Sought here is a crystal among 8 crystals that contain zirconium with a maximum zone-centre phonon frequency without LO shift of 345 cm⁻¹, within 20 cm⁻¹. Values come from SevenNet-0+D3(BJ) in SevenNet, one candidate at a time.

Earlier calculations give the volume per atom of each candidate:

```
candidate   structure  volume per atom (Å³)
Sr2ZrPbO6       Fm-3m                14.973
ZrHf2S6           R-3                21.561
SrZrAl2O6         R32                10.261
Sc2ZrPbO6      P4/mmm                12.737
SrZr2PbO6        Amm2                14.768
Zr2TiVS8        P-3m1                19.391
CaZr2PbO6      P4/mmm                14.416
Ba3ZrHf2O9      P-3m1                14.783
```

Earlier results for crystals that contain zirconium show that those with a larger volume per atom mostly have a lower maximum zone-centre phonon frequency without LO shift. This guides the choice. For Ba3ZrHf2O9, the first candidate, the maximum zone-centre phonon frequency without LO shift is 778 cm⁻¹. Too high. Turning to a larger volume per atom, the next candidate is ZrHf2S6 (21.561 Å³), which gives 338 cm⁻¹. The search ends here, after two runs: this crystal meets the target, 345 cm⁻¹.